For NbAl2Ru3 (Cmmm), the task is to tune the strain along [001] under uniaxial stress until the density is 8.460 g/cm³ to within 0.006 g/cm³. The calculations were done with MACE-MPA-0 in MACE. Keep in mind that runs are only possible at 0, +1.2, +2.4 and +3.6 %, so the answer has to be one of those settings.

I started at 0 % and got 8.550 g/cm³.

The value so far is too high. Since stretching a crystal usually lowers its density, the next setting to try is +2.4 %, which gave 8.461 g/cm³.

This one is inside the tolerance, which ends the search.